# Tuning the volume per atom of TaRuPb2O6 (P4/mmm) by strain along [001] under uniaxial stress

The aim is to find the strain along [001] under uniaxial stress at which the volume per atom of TaRuPb2O6 (P4/mmm) reaches 13.55 Å³, within 0.01 Å³. This is determined by calculations with MACE-MPA-0 in MACE 0.3.16. Calculations can be carried out only at the following settings: -1, 0, +1 and +2 %.

At 0 %, the first run yields 13.45 Å³. At this stage the result was too low. It is known that stretching a crystal usually gives it more volume. Accordingly, the search moved to +2 %, where the calculated value was 13.55 Å³. As this is within the tolerance of the target value, no further runs were made. The search required two runs.